For Na3SbS4 (I-43m), the thickness of a film with (001) faces is varied until the minimum direct gap reaches 3.14 eV, within 0.01 eV. Each value comes from HSE06@PBE in GPAW. Before these calculations, all structures had been relaxed with r2SCAN. The calculations can be run at 7.1, 10.7, 14.2 and 17.8 Å and at no other settings.

We start at 10.7 Å and obtain 3.16 eV. The result lies above the target. To find the direction, a second run at 14.2 Å follows, giving 3.14 eV. That is close enough to the target of 3.14 eV, and no further runs are needed.